Which of 10 films that contain aluminium has an electron affinity of 2.09 eV, within 0.06 eV? We calculate the electron affinity with PBE in the unnamed plane-wave code, one candidate at a time.

The next table collects the band gap for each candidate, as found in earlier calculations.

\begin{tabular}{lrrr}
\hline
candidate & crystal structure & film & band gap (eV) \\
\hline
AlIn4Sb3N2(11-20) & R3m & 4.1 Å & 1.08 \\
GaAlP2(11-20) & P3m1 & 5.8 Å & 1.18 \\
AlBAs2(11-20) & R3m & 9.3 Å & 0.44 \\
Al3Ga3Sb2As4(010) & Cm & 12.5 Å & 0.65 \\
Sc3Al2N5(100) & C2/m & 6.9 Å & 1.48 \\
Al3As2P(11-20) & P3m1 & 8.0 Å & 1.24 \\
Al4GaP5(100) & Imm2 & 7.8 Å & 1.45 \\
AlGa2SbP2(010) & – & 12 Å, Sb at the surface & 0.21 \\
Al2BN3(100) & Cmc2\_1 & 13.4 Å & 2.87 \\
Al2AsP(11-20) & R3m & 6.0 Å & 0.37 \\
\hline
\end{tabular}

For films that contain aluminium, earlier results link a larger band gap to a smaller electron affinity in most cases. We let this steer the search. The first candidate is Sc3Al2N5(100). It gives 3.03 eV. We need a lower value, so we choose Al2BN3(100), with a larger band gap of 2.87 eV. Its result is 2.05 eV. This is the crystal we are looking for, so the search stops here.